# Target volume per atom of Sn3SeS5 (P3m1): determination of the required pressure

For Sn3SeS5 (P3m1), the pressure giving a volume per atom of 22.468 Å³ within 0.050 Å³ is located with r2SCAN+rVV10 calculations in VASP. The settings available for runs are limited to 0, 0.5, 1 and 1.5 GPa.

Starting at 0 GPa, the result is 23.528 Å³. It is known that pressure lowers the volume per atom. With the current value too high, 1 GPa was therefore chosen next, and 22.785 Å³ was obtained.

A straight line through the last two runs reaches the target at about 1.43 GPa. The nearest available setting is 1.5 GPa, which gives 22.489 Å³. This result lies within the tolerance of the target value, so no further runs were made.

A complete list of the runs, in chronological order, is given below.

```
pressure (GPa)	volume per atom (Å³)
0	23.528
1	22.785
1.5	22.489
```